**A crystal with a chosen change in volume per atom among selenium-doped crystals**

The question was which of 10 selenium-doped crystals comes to a change in volume per atom of 0.862 %, within 0.200 %. I calculated the change in volume per atom one candidate at a time with PET-OMAD-S in UPET. The table below lists the distance to the site's neighbours of each candidate, taken from earlier calculations.

```
candidate  crystal structure                                                               defect  mean distance to neighbours (Å)
In4As3P                P-42m  Se-doped, +1.6% biaxial strain in the (001) plane, cell of 32 atoms                            2.774
Al4PN3                  P3m1                                           Se-doped, cell of 32 atoms                            2.361
SbAsTe2S                 R3m                                           Se-doped, cell of 35 atoms                            2.933
Ta2W2CN3                P3m1                                           Se-doped, cell of 32 atoms                            2.399
KCu4S3                P4/mmm                                           Se-doped, cell of 32 atoms                            2.406
NbMo3CN3                P3m1                                           Se-doped, cell of 32 atoms                            2.391
NbAu3Te4               P-43m                                           Se-doped, cell of 32 atoms                            2.556
RuAs2                   Pnnm                                           Se-doped, cell of 24 atoms                            2.472
AlAgAs2P2                 C2                                           Se-doped, cell of 24 atoms                            2.623
Ti2NbCN2                P3m1                                           Se-doped, cell of 24 atoms                            2.430
```

For selenium-doped crystals, earlier results show the distance to the site's neighbours and change in volume per atom mostly move in opposite directions: where the distance to the site's neighbours is larger, the change in volume per atom is mostly smaller. That guided the choice.

1. To begin with I took Se-doped Ta2W2CN3, which gave 4.117 %.
2. To bring the value down, the next candidate needed a larger distance to the site's neighbours, so I took Se-doped AlAgAs2P2 (2.623 Å), which gave 0.535 %.
3. A linear estimate from the last two results gives a distance to the site's neighbours of roughly 2.603 Å, so I took Se-doped NbAu3Te4, the nearest of those left at 2.556 Å, and got -0.750 %.
4. Against expectation, the value for Se-doped NbAu3Te4 drifted away from the target, a sign that the distance to the site's neighbours is not all that matters. I went on searching. Since the result was below the target, I moved to Se-doped KCu4S3, with a smaller distance to the site's neighbours of 2.406 Å, and got 0.906 %.

That matches 0.862 %, so this crystal is the one the search was after.